Which pressure brings the Drude plasma energy of ScB2 (P6/mmm) to 5.64 eV, within 0.01 eV, can be answered with PBE calculations in VASP, and that is what was done here. The calculations can only be done at 0, 3, 6 and 12 GPa, not at values in between.

The search begins at 0 GPa, which gives 5.55 eV. The first run used the setting at the very end of the range, and its result was too low, so the search continued with the settings on the only side left, beginning with 3 GPa. It gave 5.59 eV.

A straight line through the last two runs reaches the target at about 6.7 GPa. The nearest available setting is 6 GPa, which gives 5.64 eV. That meets the target within the tolerance, so we can stop here.